We search 10 crystals of space group I4/mmm for a heat capacity at 300 K of 18.9 J/(K·mol of atoms), within 0.1 J/(K·mol of atoms), calculating one candidate after another with PBEsol in VASP.

The mean atomic mass of each candidate is already known and listed here.

```json
[
  {"candidate": "Ti2Ag", "mean atomic mass (u)": 67.9},
  {"candidate": "Ca2Bi", "mean atomic mass (u)": 96.4},
  {"candidate": "Hf2Cu", "mean atomic mass (u)": 140.2},
  {"candidate": "La2Bi", "mean atomic mass (u)": 162.3},
  {"candidate": "LuNi2Si2", "mean atomic mass (u)": 69.7},
  {"candidate": "Al2Os", "mean atomic mass (u)": 81.4},
  {"candidate": "TaSi2", "mean atomic mass (u)": 79.0},
  {"candidate": "SrCu2Ge2", "mean atomic mass (u)": 72.0},
  {"candidate": "Zr2TaC3", "mean atomic mass (u)": 66.6},
  {"candidate": "Bi2SeO2", "mean atomic mass (u)": 105.8}
]
```

We can use what is known for crystals of space group I4/mmm. In earlier results, those with a higher mean atomic mass mostly had a higher heat capacity at 300 K, so that is how we pick.

First up is Bi2SeO2, which gives 23.1 J/(K·mol of atoms). Too high. We move to a lower mean atomic mass and take Ti2Ag, with 67.9 u, which gives 24.1 J/(K·mol of atoms). That run for Ti2Ag moved away from the target. Mean atomic mass does not settle it by itself, and we carry on. Since that is too high, we choose Zr2TaC3, with a lower mean atomic mass of 66.6 u, and obtain 18.9 J/(K·mol of atoms). Zr2TaC3 gives 18.9 J/(K·mol of atoms), close enough to 18.9 J/(K·mol of atoms), and we stop after three runs.